At which pressure does the volume per atom of GeO2 (rutile) reach 9.404 Å³, within 0.020 Å³? We answer this with calculations using rigid-ion Morse in LAMMPS 22 Jul 2025. Runs are available at 0, 4, 8, 12 and 16 GPa and at no other settings.

To begin, we try 12 GPa. The result is 9.044 Å³. It helps to recall that pressure lowers the volume per atom. With the value too low, this points us toward 8 GPa, which gives 9.155 Å³. Drawing a straight line through the last two results, we expect the target near -1.0 GPa. We run at 0 GPa, the closest setting we can use, and get 9.403 Å³. That result is close enough to 9.404 Å³, and we can stop.